Using SevenNet-l3i5 in SevenNet 0.13.0, we calculate the elastic constant C44 of 12 crystals that contain bismuth one at a time until we find one that reaches 8.7 GPa within 2.0 GPa. The following table summarises the formation energy for all candidates, as obtained in earlier calculations.

\begin{tabular}{lrr}
\hline
candidate & structure & formation energy (eV/atom) \\
\hline
Pd3Bi2O2 & R-3m & -0.24 \\
LaSc2BiO6 & P3m1 & -2.77 \\
In2BiSe4 & P4/nnc & -0.48 \\
YCd4BiO4 & P4/mmm & -1.22 \\
ZnBi2O6 & P4\_2/mnm & -0.92 \\
KBiO2 & R-3m & -1.31 \\
AlIn3Bi4 & P-43m & 0.03 \\
Ga5BiSb4 & R3m & -0.09 \\
Sc6BiSb & P-6m2 & -0.44 \\
LaGa2BiO6 & P4/mmm & -1.97 \\
Ca3TiBi2C & P-6m2 & -0.39 \\
MgBi2O6 & P4\_2/mnm & -1.24 \\
\hline
\end{tabular}

Within crystals that contain bismuth, earlier results show that a lower elastic constant C44 is mostly found together with a higher formation energy, and we let this guide the choice.

We start with KBiO2, whose elastic constant C44 comes out as 22.6 GPa. As the last result is too high, we pick In2BiSe4, whose formation energy of -0.48 eV/atom is higher, and find 7.5 GPa. This crystal thus meets the target of 8.7 GPa within the tolerance, and the search is complete after two runs.